Here we search for the biaxial strain in its plane that brings the film height of ReMoS4 (single layer) to 3.20 Å, to within 0.01 Å. Each trial is a calculation with PET-OMAD-S in UPET 0.3.1. Only -1.6, -0.8, 0, +0.8 and +1.6 % are available as settings for the runs, and any answer must be chosen from among them.

Our first calculation, at 0 %, yields 3.18 Å. The value is below the target. Since one run does not show the direction, we try -0.8 % next and get 3.20 Å. The result lies within the tolerance, which means the search is finished. Reaching 3.20 Å took two runs.